This section looks for a crystal among 11 crystals of space group Fm-3m that contain oxygen whose lattice parameter a is 8.21 Å, within 0.02 Å. Candidates are calculated one after another with MACE-MPA-0 in MACE.

Known values of mean atomic mass for all candidates are listed here.

| candidate | mean atomic mass (u) |
|---|---|
| La2HfZnO6 | 61.8 |
| Ca2AgIO6 | 41.1 |
| Ce2ZrCoO6 | 52.6 |
| Ba2TaRuO6 | 65.3 |
| LaYAl2O6 | 37.8 |
| TaZn2AlO6 | 43.5 |
| SrIrPb2O6 | 79.0 |
| Ba2LiReO6 | 56.4 |
| La2YAlO6 | 49.0 |
| BaGe2PbO6 | 58.6 |
| Sr2CuSbO6 | 45.7 |

Guided by earlier results for crystals of space group Fm-3m that contain oxygen, the search assumes that a higher mean atomic mass mostly means a larger lattice parameter a.

The search begins with La2HfZnO6, which gives 8.11 Å.

That is too low, so a crystal with a higher mean atomic mass comes next: Ba2TaRuO6, with 65.3 u. It gives 8.21 Å.

Here the search is complete. This is the crystal that matches 8.21 Å.